For SiC (P3m1), the strain along [11-20] under uniaxial stress is varied until the volume per atom equals 10.50 Å³ within 0.02 Å³. Each run is an HSE06 calculation in the unnamed code. Calculations can be carried out for -3, -1.5, 0, +1.5 and +3 % only, and at no other setting.

A first calculation at 0 % returns 10.28 Å³.

Stretching a crystal usually gives it more volume. With the value too low, this points to +3 % as the next setting. Result: 10.50 Å³.

This satisfies the tolerance, so no further runs are needed. Total: two runs.